The task is to find, among 11 crystals of space group Cmmm, one whose degree of spin polarisation near the Fermi level is 14 % within 3 %. Calculations use PBEsol in CP2K 2026.2, one crystal at a time.

Already available for all candidates is the mean atomic mass:

```
candidate	mean atomic mass (u)
AlFe2B2	32.1
Cr4CN3	32.8
Mn4AlGaB4	36.0
VSnO4	38.9
Co2Ni5Pt	75.8
VSnS4	49.6
CoCu3	62.4
Fe2Ni5Pt	75.0
MoGeO4	38.8
CoAg	83.4
Fe3Ni	56.6
```

Guide for crystals of space group Cmmm, from earlier results: a higher mean atomic mass mostly comes with a higher degree of spin polarisation near the Fermi level.

Calculated first, CoAg has a degree of spin polarisation near the Fermi level of 74 %. The result exceeds the target, so the search moves to a lower mean atomic mass: MoGeO4 (38.8 u) yields 13 %. This crystal is the one looked for, found after two runs.